**Young's modulus of crystals that contain nickel and selection of a candidate**

The aim is to identify which of 16 crystals that contain nickel has a Young's modulus of 191.74 GPa, within 9.00 GPa. The Young's modulus is calculated for one candidate at a time with PET-OMat-S in UPET 0.3.1. Earlier calculations provide the volume per atom for every candidate, as shown below.

```
candidate	structure	volume per atom (Å³)
CoNiRu2	R-3m	12.4
MgNi2AgGe2	Pmn2_1	15.3
NiCu2Ir2Ru3	C222	13.2
Co2NiPtSi4	Pmm2	12.3
CoNi2Cu6Pt3	Pmm2	12.6
Ni2Sb2PCl	P2_1	18.3
NiCu3Se2S2	Cmm2	19.7
NiHg2	P4/mmm	20.4
NiAgAu4Sn6	P3m1	22.7
CoNiPt6Si4Ge4	Cm	15.2
Mn2Ni5Pt	P4/mmm	11.9
Al6Ni2CuPt	P3m1	14.8
NiReP	P-62m	12.1
Al2CoNi	Cmmm	11.8
Fe2NiPt	I4/mmm	11.8
AlNiCuW	P4mm	13.0
```

The choice of candidates is guided by earlier results for crystals that contain nickel, in which a larger volume per atom mostly goes with a lower Young's modulus. A first calculation for AlNiCuW gave a Young's modulus of 216.68 GPa. To bring the value down, the search moved to a larger volume per atom: Al6Ni2CuPt, with 14.8 Å³, gave 187.07 GPa. The target of 191.74 GPa is thereby met within the tolerance, and this crystal is identified as the one sought.